# Ionisation energy across films that contain lead: search for a target value

Using GPAW with PBE, candidates from 12 films that contain lead are calculated one by one until one has an ionisation energy of 4.82 eV within 0.08 eV. Each candidate's band gap, known from earlier calculations, is shown in the table.

```
candidate         crystal structure    film  band gap (eV)
SiPb(10-10)                wurtzite   3.8 Å            0.6
CdPbTeSe(11-20)                 R3m   6.5 Å            1.6
PbTe(110)                 rock salt   4.6 Å            1.1
CaAl2SiPb(11-20)               P3m1   8.7 Å            0.2
SnPb2Se2S(11-20)               P3m1   6.5 Å            0.5
PbSe(110)                 rock salt  13.2 Å            0.9
CaPbO2(100)                    Pmma   4.9 Å            2.1
Pb5TeS4(100)                   C2/m  12.4 Å            0.8
ZnPbSeS(10-10)               P6_3mc  10.2 Å            1.3
Pb3TeSe2(100)                  Immm   4.5 Å            1.1
PbClF(11-20)               P6_3/mmc   8.5 Å            3.8
PbCO3(001)                     Pnma   4.3 Å            3.3
```

Earlier results for films that contain lead show that those with a larger band gap mostly have a higher ionisation energy. This guides the choice. The first candidate is CdPbTeSe(11-20), and its ionisation energy comes out as 4.97 eV. Above target, so the search moves to a smaller band gap: ZnPbSeS(10-10) at 1.3 eV gives 5.28 eV. The result for ZnPbSeS(10-10) moved away from the target, against the rule of thumb, so band gap is not all that counts. The search goes on. With the value too high, Pb5TeS4(100) is tried next for its smaller band gap of 0.8 eV. Result: 4.57 eV. From the last two results, a straight line points to a band gap near 1.0 eV. Running PbSe(110), at 0.9 eV, gives 4.68 eV. Since the result falls short of the target, PbTe(110) follows, with a larger band gap of 1.1 eV, and yields 4.77 eV. That matches the target of 4.82 eV, so this is the crystal the search was looking for. Total: five runs.